**Adjusting biaxial strain in the plane normal to [001] to reach a target volume per atom in Sc (hcp)**

Target for this search: a volume per atom of 23.64 Å³ for Sc (hcp), within 0.03 Å³, set by choosing the biaxial strain in the plane normal to [001]. The runs are done with PBEsol in the unnamed plane-wave code. Runs are possible only at the following settings: -3, -2, -1, -0.5, 0, +1, +2 and +2.5 %.

The search begins at 0 %, which gives 23.71 Å³.

Our value at this stage is too high, and stretching a crystal usually gives it more volume. The next setting is therefore -0.5 %, with a result of 23.55 Å³.

At this point the search stops with no setting inside the tolerance. For the neighbours -0.5 % and 0 % the results enclose 23.64 Å³, and the nearer one is 0 %, with 23.71 Å³. Drawing a straight line between the two results gives about -0.22 % for the target.